**Si5SnC6 (R3): choice of biaxial strain in the (0001) plane for a target density**

PBEsol calculations in VASP are used to find the biaxial strain in the (0001) plane that gives Si5SnC6 (R3) a density of 4.16 g/cm³. A result within 0.01 g/cm³ counts as a match. The choice of setting is limited to -1.6, -0.8, 0, +0.8 and +1.6 %.

The first calculation is done at +0.8 %. It gives 4.05 g/cm³.

The value so far is too low. It is known that stretching a crystal usually lowers its density. The next setting is therefore -0.8 %. It gives 4.16 g/cm³. That is within the allowed distance from 4.16 g/cm³. The search is complete.